## Searching crystals of space group P-3m1 for a target formation energy

The question is which of 9 crystals of space group P-3m1 has a formation energy of -0.71 eV/atom. A tolerance of 0.03 eV/atom is allowed. Each candidate is calculated one at a time with r2SCAN+D3(BJ)-ATM in the unnamed code.

The table gives the mean nearest-neighbour distance for each candidate. These values come from earlier calculations.

| candidate | mean nearest-neighbour distance (Å) |
|---|---|
| Hf2CN4 | 1.713 |
| Hf3Mo3C2N4 | 2.238 |
| Bi3Te2S | 2.987 |
| Nb3Mo3C2N4 | 2.201 |
| Ti3Mo3C2N4 | 2.157 |
| La2YAl3O9 | 2.022 |
| V2Pd3S8 | 2.180 |
| Zr3Mo3C2N4 | 2.240 |
| Mo2Se3S | 2.487 |

For crystals of space group P-3m1, mean nearest-neighbour distances and formation energies mostly rise together in earlier results. So a larger mean nearest-neighbour distance points to a higher formation energy. The choice follows this rule. The first candidate is Hf3Mo3C2N4. Its formation energy comes out as -0.58 eV/atom. The value is too high. We choose V2Pd3S8, whose mean nearest-neighbour distance is smaller, at 2.180 Å. It returns -0.74 eV/atom. That is the crystal we wanted. The search took two runs.